For SrSiGePbO6 (Pmmm), the mean nearest-neighbour distance is to be brought to 2.0202 Å, within 0.0020 Å, by choosing the biaxial strain in the (001) plane. Calculations with PBEsol in Quantum ESPRESSO at different settings settle the question. Calculations are available only at -1.5, 0, +1.5 and +3 %, so the answer has to be chosen from among these settings.

Starting at 0 %, the result is 2.0004 Å. As the value we have is too low, we use the fact that stretching a crystal usually moves its atoms apart to decide where to go next. This points to +3 %, for which the calculation gives 2.0195 Å. That is close enough to the target, and the search is complete after two runs.